### Search over strain along [111] under uniaxial stress for a target uniaxial stress of AlGa3Sb4 (P-43m)

For AlGa3Sb4 (P-43m), the question was at which strain along [111] under uniaxial stress its uniaxial stress would equal 2.20 GPa, within 0.20 GPa. It was answered with PET-MAD-S 1.6+D3(BJ) calculations run in UPET 0.3.1. The calculations could be set up only at the following settings: -2.4, -1.2, +1.2 and +2.4 %.

The search began at -2.4 %, which gave -2.13 GPa.

At this point the result was too low. It is known that more stretching needs more tensile stress, so the search moved to +1.2 %. This gave 1.10 GPa.

The straight line through the two latest points met the target at about +2.4 %. At +2.4 %, the nearest available setting, the result was 2.17 GPa.

That value was close enough to 2.20 GPa, and the search stopped there, having taken three runs.